The question is which pressure brings the lattice parameter c of Si7Ge3 (Imm2) to 26.9804 Å within 0.0300 Å. I calculate this with LDA in CP2K. Only the settings 0, 2, 4 and 6 GPa can be calculated here.

I start at 0 GPa, which gives 27.1870 Å.

So far the result is too high, and pressure usually shortens the lattice parameters. I therefore tried 2 GPa next and got 26.9927 Å. This result is within the tolerance, which ends the search after two runs.